Finding the pressure that gives K2ZrWO6 (P4/mmm) a set lattice parameter a

Target: a lattice parameter a of 3.9791 Å for K2ZrWO6 (P4/mmm), within 0.0040 Å. Calculations with PBE in SIESTA 5.4.2 search over pressure. Runs can be made at 0, 3, 6, 9 and 12 GPa and at no other settings.

A first calculation at 0 GPa yields 4.0625 Å. So far the result is too high, and pressure usually shortens the lattice parameters. The search therefore moves to 3 GPa: 4.0396 Å. A straight line through the last two runs reaches the target at about 10.9 GPa. The nearest available setting, 12 GPa, gives 3.9807 Å. The result lies within tolerance, and the search is complete after three runs.